You wanted to know which of the 14 crystals that contain sulfur has a formation energy of -0.972 eV/atom, within 0.030 eV/atom. Since the formation energy has to be calculated for one candidate at a time, I ran them one after another with LDA in VASP.

From earlier calculations, the volume per atom of each candidate is already known, as the table below shows.

| candidate | volume per atom (Å³) |
|---|---|
| SnSeS (P6_3mc) | 22.1 |
| Ti2Ge2SeS (P4mm) | 15.6 |
| AlTlCu2SeS3 (P1) | 20.1 |
| Hg4Se3S (P-43m) | 27.3 |
| Ge2Sb2Se3S2 (Cm) | 23.5 |
| GaInS3 (R3c) | 19.4 |
| ZnCu2SiS4 (I-42m) | 17.1 |
| Ni3PbS4 (Pmmm) | 17.7 |
| TiSnSe2S2 (P2/m) | 21.1 |
| Zn3Cd2Se2S3 (R3m) | 22.0 |
| Zn3SeS2 (Cm) | 19.6 |
| Hg7Te5SeS (Cm) | 31.4 |
| ZnAlGaS4 (I-4) | 19.8 |
| CdSnTeS (P4/mmm) | 25.0 |

For crystals that contain sulfur, earlier results show the volume per atom and formation energy mostly rise together: where the volume per atom is larger, the formation energy is mostly higher as well. That guided the choice. My first choice was Ni3PbS4, and its formation energy turned out to be -0.373 eV/atom. To bring the value down, the next candidate needed a smaller volume per atom, so I took Ti2Ge2SeS (15.6 Å³), which gave -0.969 eV/atom. This time the result was -0.969 eV/atom for Ti2Ge2SeS, close enough to -0.972 eV/atom, and two runs had been enough.